## Finding a wanted density within crystals of space group Pmmm

The target was a density of 8.719 g/cm³, within 0.200 g/cm³, among 13 crystals of space group Pmmm. Calculations used PBEsol in SIESTA 5.4.2, one candidate at a time. The table below gives the known mean atomic mass of every candidate.

| candidate | mean atomic mass (u) |
|---|---|
| MnCoNiPt | 92 |
| ScVH2 | 24 |
| Ti2CN | 30 |
| ScTaH2 | 57 |
| LiAlPbP2 | 61 |
| HfNbV2O8 | 42 |
| KNaTaNbO6 | 43 |
| ZrWSi2 | 83 |
| Ni3Cu | 60 |
| Ba2LuCu3O7 | 58 |
| ScNbH2 | 35 |
| In3AuP4 | 83 |
| ZrCo7Si8 | 46 |

Earlier results for crystals of space group Pmmm showed that those with a higher mean atomic mass mostly had a higher density. This trend guided the choice of candidates.

The first calculation, for HfNbV2O8, returned 6.338 g/cm³. The result lay below the target. The next candidate, LiAlPbP2, had a higher mean atomic mass (61 u) and gave 4.253 g/cm³. LiAlPbP2 did not follow the rule of thumb: its result moved away from the target. Factors besides the mean atomic mass played a part, and further candidates were calculated. Since the value fell short of the target, MnCoNiPt was chosen for its higher mean atomic mass of 92 u. Its result was 12.818 g/cm³. Too high. A lower mean atomic mass was sought, and ZrWSi2, at 83 u, gave 8.705 g/cm³. This crystal met the target, so the search stopped here.